Among 11 crystals of space group F-43m that contain tin, we looked for a longitudinal speed of sound of 4.16 km/s, within 0.04 km/s. The longitudinal speed of sound was computed with PET-MAD-S 1.6 in UPET for one candidate at a time. Earlier calculations give the mean nearest-neighbour distance of every candidate. These values are listed below.

| candidate | mean nearest-neighbour distance (Å) |
|---|---|
| LiInPtSn | 2.860 |
| Cu4PdSn | 2.572 |
| Ge5SnN8 | 1.959 |
| InCu4Sn | 2.655 |
| KAgSnF6 | 2.146 |
| GeSn14C | 2.603 |
| Cu4AgSn | 2.610 |
| Cu4AuSn | 2.609 |
| LiAlPtSn | 2.754 |
| Na2AuSn | 3.015 |
| CsKSnCl6 | 2.713 |

Among crystals of space group F-43m that contain tin, a larger mean nearest-neighbour distance mostly goes with a lower longitudinal speed of sound, according to earlier results. This trend guided the search.

For InCu4Sn, the first candidate, the longitudinal speed of sound is 3.90 km/s. To raise the result, we chose GeSn14C, whose mean nearest-neighbour distance is smaller (2.603 Å). This gives 3.50 km/s. For GeSn14C, the value went the wrong way. The mean nearest-neighbour distance alone does not decide the result. To raise the result, we chose Cu4PdSn, whose mean nearest-neighbour distance is smaller (2.572 Å). This gives 4.19 km/s. The result is within the tolerance, so the search ends with this crystal after three runs.